The aim is to find, among 11 crystals of four elements, a crystal whose density is 4.37 g/cm³ within 0.20 g/cm³. Each candidate is calculated in turn with LDA in GPAW.

The candidates and their known mean atomic masses are listed below.

```
candidate           mean atomic mass (u)
Mg3Cd4HgSe8 (Pm)                   84.68
VCu3SeS3 (R3m)                     52.09
HfSnSe3S (P3m1)                    94.36
TiAlWC (P6_3mc)                    67.67
LiAlPI (R3m)                       47.95
ScZnGaC2 (P-4m2)                   40.82
Ba2ScTaO6 (P4/mmm)                 59.66
Ca2ZrTiO6 (P4/mmm)                 31.52
Zn6Te2SeS3 (P3m1)                  68.55
Ba2Mg4BiAs3 (Cm)                   80.56
TaNbAsP (Cm)                       94.94
```

Earlier results are available for crystals of four elements. They show that the density mostly rises with the mean atomic mass, so a higher mean atomic mass points to a higher density. This guides the selection.

The first calculation, for Ba2Mg4BiAs3, gives 4.90 g/cm³. Since the value is too high, Zn6Te2SeS3 is taken next for its lower mean atomic mass of 68.55 u. The result is 5.27 g/cm³. The result for Zn6Te2SeS3 moved away from the target, against the rule of thumb. The mean atomic mass is therefore not all that counts. Since the value is too high, Ba2ScTaO6 is taken next for its lower mean atomic mass of 59.66 u. The result is 7.37 g/cm³. Against expectation, the result for Ba2ScTaO6 is further from the target. The mean atomic mass gives only a rough guide. Since the value is too high, Ca2ZrTiO6 is taken next for its lower mean atomic mass of 31.52 u. The result is 4.28 g/cm³. This crystal is the one that was sought. Its value matches the target of 4.37 g/cm³ within the tolerance.